The aim here is a density of 5.617 g/cm³ for ZnCd4S5 (Cm), to within 0.040 g/cm³, by adjusting the share of S replaced by Se. Each trial is a calculation with PET-OMAD-S in UPET. Only the following settings can be computed: 0, 20, 60, 80 and 100 %.

Starting at 80 %, the calculation returns 5.487 g/cm³. Since the result lies below the target and one run says nothing about the trend, a second run follows at 20 %. The result is 4.972 g/cm³. The last two points, joined by a straight line, suggest about 95 %. So the next run is at 100 %, the nearest setting, with a result of 5.621 g/cm³. With 5.621 g/cm³ at 100 %, the 5.617 g/cm³ target is met after three runs.